The band gap of KBr (rock salt) depends on the pressure. We look for the pressure at which it equals 4.581 eV, within 0.020 eV. All runs use PBE+D3 in CP2K. The calculations are limited to the settings 0, 1, 2 and 3 GPa.

Start with a run at 0 GPa. This gives 4.248 eV. A first result below the target at the outermost setting leaves only one direction open. The search therefore turns to 2 GPa and finds 4.571 eV. This lies within the tolerance, so we are done.